Finding the biaxial strain in the (010) plane that gives WGeO4 (Pnna) a chosen volume per atom

At which biaxial strain in the (010) plane does the volume per atom of WGeO4 (Pnna) come to 13.48 Å³, within 0.02 Å³? This is answered with PBE in VASP 6.6.1. Values can be obtained at -1, -0.5, 0, +0.5 and +1 %, but not in between.

The search starts at 0 %. This gives 13.69 Å³.

The next run uses -1 % and gives 13.47 Å³. This choice follows from the last result, which was too high, and from the fact that stretching a crystal usually gives it more volume. With 13.47 Å³ at -1 %, the target of 13.48 Å³ is reached.